The goal is the share of P replaced by As at which LiZnP (half-Heusler) has an effective electron mass of 0.285 mₑ, to within 0.010 mₑ. Each run uses PBE in VASP 6.6.1. Runs are possible only at 0, 25, 50, 75 and 100 %.

Start at 100 %. This gives 0.044 mₑ. The result is too low, and the first run sat at the edge of the range. So only one direction is left. Running 75 % gives 0.065 mₑ. The value moved toward the target but did not reach it. A run further on, at 50 %, gives 0.095 mₑ. The value is still short of the target, though moving the right way. The next run, at 25 %, gives 0.254 mₑ. That is closer, yet still short of the target. So we continue to 0 % and get 0.321 mₑ. No setting meets the target of 0.285 mₑ. The neighbouring settings 0 % and 25 % bracket it, but neither result is within the tolerance. The closer one is 25 %, with 0.254 mₑ. A straight line between the two results reaches 0.285 mₑ at about 13 %.